**Pressure required for a specified change in volume per atom in Au2P3 (C2/m)**

Target: a change in volume per atom of -3.5 % for Au2P3 (C2/m), tolerance 0.2 %. Variable: pressure. Calculations: PBE in VASP 6.6.1. The accessible settings are limited to 1.5, 3, 4.5 and 6 GPa.

The first run, at 4.5 GPa, gives -4.9 %. The result is below the target. A second run at 1.5 GPa is needed to see which way to go, and it gives -1.8 %. By a linear estimate, the target lies at about 3.1 GPa. Running at the nearest available setting, 3 GPa, gives -3.5 %. The result meets the target of -3.5 % within tolerance. The search ends after three runs.